## Searching among crystals that contain scandium for a given band gap

Among 13 crystals that contain scandium, we seek one whose band gap is 3.183 eV, to within 0.200 eV. Each candidate is calculated in turn with PBE+rVV10L, using VASP. Earlier calculations provide the volume per atom for every candidate. These values are collected below.

```
candidate      structure  volume per atom (Å³)
Sc2O3               R-3c                11.849
Sc2Ge2Se5          P-3m1                23.720
Sc2In           P6_3/mmc                22.951
ScAg           CsCl type                20.011
ScRu           CsCl type                16.389
ScCu2             I4/mmm                15.101
ScAlN2              P3m1                12.497
Sc3GaSi            Pm-3m                24.292
NaSc2AgTe2Se2     P4/mmm                23.910
Sc4AlInN6           Cmmm                11.287
KScHf2O6          P4/mmm                13.342
ScAlO3               R3c                 9.955
Sc2AlN3            P-3m1                10.440
```

The choice is guided by a tendency seen in earlier results for crystals that contain scandium: a larger volume per atom mostly goes with a smaller band gap.

1. For Sc2O3, the first candidate, the band gap is found to be 4.154 eV.
2. The result exceeds the target. We therefore turn to ScCu2, whose volume per atom is larger at 15.101 Å³, and obtain 0.000 eV.
3. Assuming a straight-line relation between the last two results, we arrive at a volume per atom of about 12.609 Å³. Taking ScAlN2, at 12.497 Å³ the nearest remaining, we find 3.111 eV.

This meets the requirement, and the search is complete after three runs.